Finding the pressure that gives Ni2PdRuSi2Ge2 (Pm) the wanted lattice parameter b

The question was which pressure brings the lattice parameter b of Ni2PdRuSi2Ge2 (Pm) to 3.124 Å, give or take 0.008 Å. I answered it with PBE runs in the unnamed plane-wave code. We can only run it at 0, 5, 10 and 20 GPa.

First I tried 0 GPa. The result was 3.169 Å. We are too high at this point. It is known that pressure usually shortens the lattice parameters. That points to 10 GPa, which gives 3.080 Å. A straight line through the two latest results hits the target near 5.1 GPa. The nearest setting is 5 GPa, and there the result was 3.121 Å. This lies within the tolerance of the target. The search took three runs.

All runs are in the table below, first to last.

| pressure (GPa) | b (Å) |
|---|---|
| 0 | 3.169 |
| 10 | 3.080 |
| 5 | 3.121 |